The aim is to identify which of 9 crystals that contain hafnium has a volume per atom of 12.6 Å³, within 0.2 Å³. The volume per atom is calculated for one candidate at a time, using MACE-MPA-0 in MACE. For all candidates, the mean atomic mass is available in advance. The values are as follows.

```
candidate   structure  mean atomic mass (u)
Hf3TiO8          Cmmm                 59.28
Hf2TiVSi4        Pmm2                 71.02
Hf3C2            R-3m                111.90
HfTiCrN3         I4mm                 53.40
ZrHf3Si2C2         Pm                 88.36
Hf2GeSnO8        Cmmm                 56.36
HfSnSe4         P-4m2                102.18
HfNb2CN2       I4/mmm                 67.39
ZrHf2GeO8       P-42m                 54.07
```

For crystals that contain hafnium, previous results indicate that the volume per atom is mostly larger where the mean atomic mass is higher. The next candidate is chosen on this basis. The first calculation is carried out for Hf3TiO8 and yields a volume per atom of 10.5 Å³. As the result is too low, a candidate with a higher mean atomic mass is taken next. For Hf2TiVSi4 (71.02 u), the calculation gives 16.1 Å³. From the last two results, a linear estimate indicates a mean atomic mass of approximately 63.68 u. The next candidate is therefore HfNb2CN2 (67.39 u), with the result 11.4 Å³. After three runs, the workflow stops with no result in the required range. The selection rule, applied to the values computed so far, indicates a mean atomic mass between 67.39 u and 71.02 u for the wanted crystal. None of the candidates not yet computed lies in this range. The value closest to it is 11.4 Å³, obtained for HfNb2CN2.